Search among crystals that contain indium for a target formation energy

This section describes how I searched 9 crystals that contain indium for a formation energy of −0.22 eV/atom (within 0.02 eV/atom), computing the formation energy for each candidate in turn with r2SCAN in VASP 6.6.1.

I used the already known mean atomic masses of the candidates, collected in the following table.

| candidate | mean atomic mass (u) |
|---|---|
| In5As2P3 (R3m) | 81.7 |
| Al4In2P5N (Cm) | 42.2 |
| AlGaIn2S6 (P1) | 51.9 |
| AlIn7Sb7As (Pm) | 109.9 |
| Ga3InSb4 (P3m1) | 101.4 |
| GaIn3Se4 (I-42m) | 91.3 |
| In4B2As3P3 (Cm) | 66.5 |
| InAg4Sn2Sb (I4/mmm) | 113.2 |
| AgInTe2 (P-42_1m) | 119.5 |

For crystals that contain indium, earlier calculations show that the formation energy mostly rises with the mean atomic mass: a higher mean atomic mass usually comes with a higher formation energy. This guided my choice.

The formation energy of GaIn3Se4, the first candidate, is −0.57 eV/atom. The value is below the target. Moving to a higher mean atomic mass, I calculated InAg4Sn2Sb, whose mean atomic mass is 113.2 u, and found 0.21 eV/atom. A straight line through the last two results puts the target at a mean atomic mass of about 101.1 u. Of the remaining candidates, Ga3InSb4 comes nearest (101.4 u), and it gives −0.20 eV/atom. With this result, the crystal meets the target value −0.22 eV/atom, and no further candidates were needed.